**Finding the thickness of a hydrogen-capped film with (10-10) faces that gives SiGe3 (P6_3mc) a chosen band gap**

At which thickness of a hydrogen-capped film with (10-10) faces does the band gap of SiGe3 (P6_3mc) reach 0.58 eV, within 0.06 eV? Calculations with PBEsol in VASP answer this. Calculations are available only at the following settings: 3.4, 6.9, 10.3 and 13.7 Å.

The first run, at 6.9 Å, gives 1.01 eV.

Too high, then. One result alone does not show the direction, so the next run is at 13.7 Å. The result is 0.57 eV. The result lies within the tolerance, so no further runs are needed.